We seek the biaxial strain in the (0001) plane that brings the mean nearest-neighbour distance of ZnHgSn2O6 (R3) to 2.106 Å, within 0.002 Å, using optB88-vdW calculations in CP2K. Runs can be made only at -1.2, 0, +1.2 and +2.4 %.

The first run is at 0 % and gives 2.095 Å. The value so far is too low. Since stretching a crystal usually moves its atoms apart, the next setting is +2.4 %, on the side this indicates. It gives 2.119 Å. The last two runs, joined by a straight line, put the target near +1.1 %. Run at +1.2 %, the closest available: 2.105 Å. This is close enough to the target, and the search ends here after three runs.